A step-by-step search among crystals that contain vanadium for a target shear modulus

We have 10 crystals that contain vanadium. We want one with a shear modulus of 132 GPa, give or take 4 GPa. Each candidate is calculated separately with PET-OMat-S in UPET. We already know the volume per atom for every candidate from earlier calculations. Here they are.

```
candidate,structure,volume per atom (Å³)
LaEuV2O8,I-4m2,15.2
ZrVF6,Fm-3m,17.7
Ti2VSiC4,P3m1,12.1
Hf2VC3,Immm,11.4
TaVN,P4/nmm,11.8
NbV2SnO8,Immm,11.5
Ti2VMoSi8,C222,13.6
LaVZn2,P4/mmm,19.9
La2VAlO6,P4/mmm,11.8
VWSi,I4mm,14.1
```

The volume per atom is a good guide here. For crystals that contain vanadium, earlier results show that a larger volume per atom mostly means a lower shear modulus. We choose candidates with this in mind. The first candidate is Ti2VMoSi8. Its shear modulus comes out as 124 GPa. The value lies below the target. The next candidate should have a smaller volume per atom. Ti2VSiC4 has 12.1 Å³, and it gives 64 GPa. Here the rule of thumb fails. Ti2VSiC4 moved us away from the target. The volume per atom does not explain everything. We continue. To raise the result, the next candidate is Hf2VC3, whose volume per atom of 11.4 Å³ is smaller. It gives 170 GPa. The target is lower than this. We move to a crystal with a larger volume per atom. That is TaVN, at 11.8 Å³. The result is 131 GPa. This crystal is the one we wanted. The search ends after four runs.